For Li4Fe3CoO8 (R-3m), the strain along [0001] under uniaxial stress is sought at which the uniaxial stress comes to -1.9 GPa (within 0.2 GPa). Calculations with PBEsol in Quantum ESPRESSO 7.5 were used for this. Calculations can be carried out at -1, -0.5, +0.5 and +1 % only.

The first run, at +1 %, gives 2.0 GPa. The value so far is too high. Since more stretching needs more tensile stress, the next run uses +0.5 %, which gives 1.0 GPa. A straight line through the last two runs reaches the target at about -0.95 %. The nearest available setting is -1 %, which gives -1.8 GPa. This falls within the tolerance, so the search is complete after three runs.

The runs are summarized in the following table, in chronological order.

| strain (%) | uniaxial stress (GPa) |
|---|---|
| 1 | 2.0 |
| 0.5 | 1.0 |
| -1 | -1.8 |